Volume per atom of PbSe (rock salt) as a function of share of Se replaced by S

Exercise: at which share of Se replaced by S does the volume per atom of PbSe (rock salt) reach 24.81 Å³, within 0.10 Å³? We answer this with LDA calculations in GPAW 26.7.0. Consider only 0, 25, 50, 75 and 100 %, since runs at any other setting are not possible here.

At 75 %, the calculation yields 25.47 Å³. This is too high. One run does not show which direction lowers the value, so a second run is made at 25 %. It gives 26.81 Å³.

Drawing a straight line through the last two results puts the target near 100 %. The closest setting available is 100 %. It gives 24.86 Å³. The value is accepted. In total, three runs were made.